### Which pressure brings B8AsPN6 (Pmm2) to the wanted lattice parameter c?

We calculate the lattice parameter c of B8AsPN6 (Pmm2) with GFN1-xTB in tblite 0.8.0 at several values of the pressure, and stop when it reaches 4.8111 Å within 0.0007 Å. We restrict the search to 0, 1.5, 3 and 4.5 GPa, since the setup allows runs at these settings only.

The first result is 4.8204 Å, at 0 GPa.

The last run leaves the value too high. It is known that pressure usually shortens the lattice parameters. Accordingly, the next run takes 3 GPa, giving 4.8112 Å. This is within the tolerance, so the search ends.